How the pressure must be set to reach the wanted volume per atom in InTe (rock salt)

Problem: at which pressure does the volume per atom of InTe (rock salt) reach 29.69 Å³, to within 0.20 Å³? This is answered by calculations with PBE in VASP 6.6.1. The runs are restricted to 0, 2, 4, 6 and 8 GPa, and no other settings are available.

Run 1 at 0 GPa: 31.06 Å³. At present the value is too high. It is known that pressure lowers the volume per atom, so the search moves to 2 GPa. This gives 29.69 Å³. The result agrees with the target of 29.69 Å³ within the tolerance, so no further runs are needed.